The task is to find, among 9 crystals of space group P4/mmm that contain germanium, one whose maximum atomic spin moment equals 2.5 μB within 0.1 μB. Each candidate is calculated in turn with the unnamed code at the r2SCAN level.

Earlier calculations have given the density of states near the Fermi level for every candidate. These values are collected below.

| candidate | DOS within 0.2 eV of the Fermi level (states/eV per atom) |
|---|---|
| VCd2Ge | 0.56 |
| CoNiGe2 | 0.38 |
| ZrVGe2 | 0.43 |
| FeNi2Ge | 0.60 |
| VAl2Ge | 0.51 |
| VZn2Ge | 0.45 |
| Co5Si3Ge2 | 0.29 |
| HfVGe2 | 0.45 |
| TaRu2Ge | 0.56 |

The choice is guided by earlier results for crystals of space group P4/mmm that contain germanium, in which the maximum atomic spin moment is mostly larger where the density of states near the Fermi level is higher.

1. The search is begun with FeNi2Ge, for which 2.7 μB is obtained.
2. The value exceeds the target. Next, VCd2Ge is chosen for its lower density of states near the Fermi level (0.56 states/eV per atom), and 2.5 μB is obtained.

The target, 2.5 μB, is met by this crystal, which is therefore the one sought.